Crystals of 5 elements selected by band gap

This section identifies which of 12 crystals of 5 elements has a band gap of 3.528 eV, within 0.100 eV. The band gap is calculated for one candidate at a time with PBEsol in Quantum ESPRESSO.

Earlier calculations give the mean nearest-neighbour distance of each candidate, as listed in the following table.

| candidate | structure | mean nearest-neighbour distance (Å) |
|---|---|---|
| MgTiAlInN4 | P3m1 | 2.000 |
| SrCaTiSnO6 | Pmmm | 2.116 |
| Zr2Hf2Nb2C3N3 | Pm | 2.234 |
| Zn6AlGa2BN8 | P1 | 1.802 |
| SrHfNbPbO6 | F-43m | 2.185 |
| K2NaLiTa4O12 | Amm2 | 2.063 |
| KSrTaNbO6 | F-43m | 2.158 |
| ZnCdCu4Ge2Te8 | C2 | 2.573 |
| KPH2SO3 | Cm | 1.506 |
| Ga3InSb2AsP | Cm | 2.482 |
| NaZnSiHO4 | P2_12_12_1 | 1.603 |
| KZn2BO3F2 | R32 | 1.766 |

In earlier work on crystals of 5 elements, crystals with a larger mean nearest-neighbour distance were mostly found to have a smaller band gap. The search uses this tendency to select candidates. The search begins with ZnCdCu4Ge2Te8, whose band gap comes out as 0.000 eV. Since the result is too low, MgTiAlInN4 is chosen next for its smaller mean nearest-neighbour distance (2.000 Å). Its calculation yields 0.380 eV. The value lies below the target. The search therefore moves to KPH2SO3, with a smaller mean nearest-neighbour distance of 1.506 Å, and obtains 4.620 eV. By a linear estimate, the target corresponds to a mean nearest-neighbour distance of about 1.633 Å. NaZnSiHO4, whose mean nearest-neighbour distance of 1.603 Å is nearest among the remaining candidates, yields 3.495 eV. The result matches the target of 3.528 eV within the tolerance, so this is the crystal that was looked for.